We look for a density of 3.55 g/cm³, within 0.09 g/cm³, among 8 crystals of two elements, calculating one candidate at a time with revPBE+D3(BJ) in SIESTA.

The mean atomic mass of every candidate is already known:

| candidate | structure | mean atomic mass (u) |
|---|---|---|
| CdTe | zinc blende | 120.00 |
| Ga2O3 | C2/m | 37.49 |
| AlP | zinc blende | 28.98 |
| InSb | zinc blende | 118.29 |
| Si3N4 | I-43d | 20.04 |
| InP | zinc blende | 72.90 |
| MgO | rock salt | 20.15 |
| Sn3N4 | P6_3/m | 58.88 |

We can use a trend from earlier results: in crystals of two elements, a higher mean atomic mass usually comes with a higher density.

1. We start with Ga2O3. Its density comes out as 5.72 g/cm³.
2. The result is above the target, so we move to a lower mean atomic mass. The crystal Si3N4, at 20.04 u, gives 3.50 g/cm³.

That is close enough to the target of 3.55 g/cm³, so this crystal is the answer.